This part of the data set looks for a crystal among 12 crystals of space group Cm that contain nitrogen whose mean nearest-neighbour distance is 2.17 Å, to within 0.01 Å. Candidates are calculated one after the other with PBEsol in the unnamed code.

For every candidate, the mean atomic mass is known in advance and is listed in the following table.

```
candidate   mean atomic mass (u)
Zr4Hf2C3N3                 66.66
AlIn7N8                    58.92
AlGa3Sb2N2                 63.46
InAlN2                     42.45
Ga2AsN                     57.09
Zr2Ti3MoN6                 42.17
Ga3AlN4                    36.52
ScAl2In3N6                 43.95
AlGa3PN3                   38.64
Sc3AlBN5                   24.27
AlGa7N8                    39.19
GaInN2                     53.14
```

Among crystals of space group Cm that contain nitrogen, earlier results indicate that a higher mean atomic mass mostly goes with a larger mean nearest-neighbour distance, so the search was steered by the mean atomic mass of each candidate.

The search starts with AlGa7N8, whose mean nearest-neighbour distance comes out at 1.93 Å. To bring the value up, the search turns to Zr4Hf2C3N3, which has a higher mean atomic mass of 66.66 u. Its result is 2.28 Å. The last two results, joined by a straight line, point to a mean atomic mass of about 58.03 u. Since AlIn7N8 comes nearest among those left, with 58.92 u, it is calculated next and gives 2.07 Å. A straight line through the last two results puts the target at a mean atomic mass of about 62.61 u. Of the candidates left, AlGa3Sb2N2 comes closest, with 63.46 u, and gives 2.12 Å. The search ended after four runs without a match. Taken together, the results so far and the rule that guided the search point to a crystal with a mean atomic mass between 63.46 u and 66.66 u, but none of the untried candidates falls in that range. The closest result was that of AlGa3Sb2N2, at 2.12 Å.